Searching crystals of space group Pm for a given minimum direct gap

The search covers 12 crystals of space group Pm and seeks a minimum direct gap of 0.67 eV, within 0.09 eV. Each step is one PBEsol+D3(BJ) calculation in GPAW. The crystal structures were relaxed beforehand with PBE.

Known beforehand is the mean atomic mass of every candidate:

```
candidate   mean atomic mass (u)
Al7InN8                     26.0
AlGa2BP4                    37.6
GaAl3As4                    56.3
ZnAl6SnN8                   28.6
AlGa2BN4                    29.2
MgZn7O8                     38.1
AlGa5As3P3                  57.8
MgZnCd2O4                   47.3
ZnAl6SiN8                   23.0
B4Sb2AsP                    49.1
CaZnCd2O4                   49.3
GaIn3P4                     67.3
```

The choice uses a trend from earlier results for crystals of space group Pm: where the mean atomic mass is higher, the minimum direct gap is mostly smaller.

Starting with Al7InN8, the calculation gives 2.48 eV. The result is above the target. A higher mean atomic mass is needed, so CaZnCd2O4 (49.3 u) comes next and gives 0.62 eV. With this result the target 0.67 eV is met, and this crystal is the answer.